# Volume per atom of SiGe3 (P3m1) as a function of biaxial strain in the (0001) plane

The biaxial strain in the (0001) plane at which the volume per atom of SiGe3 (P3m1) reaches 22.44 Å³, within 0.10 Å³, is sought by calculations with SCAN in VASP. Only the settings -1.5, 0, +1.5 and +3 % are available for runs.

A first run is made at +1.5 % and gives 22.65 Å³.

The value obtained so far is too high. Since stretching a crystal usually gives it more volume, -1.5 % was run next, and 21.54 Å³ was obtained.

Since the target falls between the values at -1.5 % and +1.5 %, the next run is made at 0 %, between them. It gives 22.08 Å³.

Between the adjacent settings 0 % and +1.5 % the result passes 22.44 Å³, but neither run is within the tolerance. The search therefore ends with no setting found. 22.65 Å³, for +1.5 %, is the closest value, and a straight line between the two results reaches 22.44 Å³ at about +0.9 %.